Objective: find the strain along [001] under uniaxial stress at which the mean nearest-neighbour distance of Sr2HfMnO6 (P4/mmm) reaches 2.120 Å, within 0.001 Å. Method: PET-OMat-S calculations in UPET. The accessible settings are limited to -3, -2, -1 and 0 %.

Starting at 0 %, the calculation gives 2.131 Å. The current value is too high. Since stretching a crystal usually moves its atoms apart, the next run uses -1 %. It gives 2.125 Å.

The last two runs, joined by a straight line, give an estimate of about -1.8 %. The next run is at -2 %, the nearest setting available, and gives 2.120 Å. This is within tolerance of the target, and the search ends.